I am searching for the strain along [0001] under uniaxial stress that brings the density of TaN (WC type) to 14.51 g/cm³, within 0.02 g/cm³. Each run is a PET-OMat-S calculation in UPET 0.3.1. Runs are possible at 0, +1.2, +2.4 and +3.6 % and at no other setting.

First setting tried: +1.2 %. Result: 14.66 g/cm³.

Result is too high. From physics, stretching a crystal usually lowers its density. Next I ran +2.4 %, and it gave 14.56 g/cm³.

The last step went the right way but not far enough, so I went further, to +3.6 %. It gives 14.47 g/cm³.

End of search, no setting found. The results for the neighbouring settings +2.4 % and +3.6 % bracket 14.51 g/cm³, yet both miss the tolerance. Best is +3.6 %, giving 14.47 g/cm³. By linear interpolation the target would sit near +3.1 %.